The task is to find the biaxial strain in the (100) plane at which the in-plane stress of KSrVO4 (Pnma) reaches -1.65 GPa, within 0.30 GPa. We answer this with PBE calculations in VASP. Runs can only be done at the following settings: -3, -1.5, +1.5 and +3 %.

Starting at +3 %, we obtain 2.96 GPa.

The result so far is too high. Since more stretching needs more tensile stress, the next run uses -1.5 %, which gives -1.77 GPa.

That falls within the tolerance, so the search is finished.

Between the runs, an interpolation puts exactly -1.65 GPa at roughly -1.39 %.